SiGeN2O (Cm): finding the biaxial strain in the (001) plane that gives the wanted minimum direct gap

Target: a minimum direct gap of 3.52 eV for SiGeN2O (Cm), within 0.02 eV. To get there, the biaxial strain in the (001) plane is changed and each run is calculated in GPAW with PBE. The available settings are -2.25, -1.5, -0.75 and 0 %, and no others can be run.

The first setting tried is -1.5 %, which gives 3.63 eV. The value is above the target. To learn the direction, -2.25 % is tried next and gives 3.74 eV. Straight-line estimate: -0.75 %. The run at -0.75 %, nearest to it, yields 3.53 eV. Close enough to 3.52 eV. Stopped after three runs.